Here we look for a biaxial strain in the (001) plane that brings the density of LaSF (P4/nmm) to 5.66 g/cm³. The tolerance is 0.01 g/cm³. The runs use LDA in CP2K. Pick from -1.5, 0, +1.5 and +3 %. Those are the only settings we can run.

At 0 %, the first run gives 5.79 g/cm³.

With the value too high, we look to what we know: stretching a crystal usually lowers its density. This points to +3 %, which gives 5.64 g/cm³.

Now we know the target lies between 0 % and +3 %. The next run is at +1.5 %. It gives 5.71 g/cm³.

The settings +1.5 % and +3 % are neighbours, and the target of 5.66 g/cm³ lies between their results. Neither result is within the tolerance, though. The closest is +3 %, with 5.64 g/cm³. A straight line between the two results reaches the target at about +2.6 %.